Question: at which pressure does the density of InCuO2 (R-3m) reach 6.72 g/cm³, within 0.01 g/cm³? Calculations with LDA in SIESTA 5.4.2 are used to answer it. For this search, runs are limited to 0, 1.5, 3 and 6 GPa.

At 0 GPa, the first calculation yields 6.57 g/cm³. 1.5 GPa is chosen next because the value so far is too low and pressure raises the density. It gives 6.65 g/cm³.

The last two runs define a straight line that meets the target at about 2.8 GPa. At 3 GPa, the nearest setting available, the result is 6.72 g/cm³. The value is within the tolerance. The search ends.